The target is a bulk modulus of 175.23 GPa, with a tolerance of 3.00 GPa. We compute candidates from 8 crystals of space group P1 that contain nitrogen one after the other, using PET-MAD-S 1.6 in UPET. The following table gives the formation energy of the candidates, as obtained in earlier calculations.

```
candidate     formation energy (eV/atom)
ScAl2InN4                         -1.274
Zn4SiGeSn2N8                      -0.399
ScGa4In3N8                        -0.561
Al4B2P5N                          -0.558
Mg3ZnSi4N8                        -1.295
Sc4AlGa2BN8                       -1.290
Ga6AsP4N                          -0.428
Y2Sc4AlGaN8                       -1.719
```

Among crystals of space group P1 that contain nitrogen, a higher formation energy has mostly gone together with a lower bulk modulus in earlier results, and the search makes use of this. Candidate one is Ga6AsP4N, which yields 86.91 GPa. To raise the result, we pick Mg3ZnSi4N8, whose formation energy is lower at -1.295 eV/atom. The calculation gives 177.17 GPa. This crystal is the one the search looks for, and the search ends after two runs.